Task: find the pressure at which HfTiMo2Si4 (Pmm2) has a mean nearest-neighbour distance of 2.577 Å (tolerance 0.001 Å). Method: PBEsol, in GPAW. Given: calculations can be carried out at 0, 1.5, 3, 4.5 and 6 GPa and at no intermediate or further setting.

First run, at 0 GPa: 2.581 Å. It is known that pressure usually brings the atoms closer together. With the value too high, the search moves to 3 GPa, which gives 2.572 Å. A straight line through the last two runs reaches the target at about 1.3 GPa. The nearest available setting is 1.5 GPa, which gives 2.577 Å. That meets the target: 1.5 GPa, with 2.577 Å, after three runs.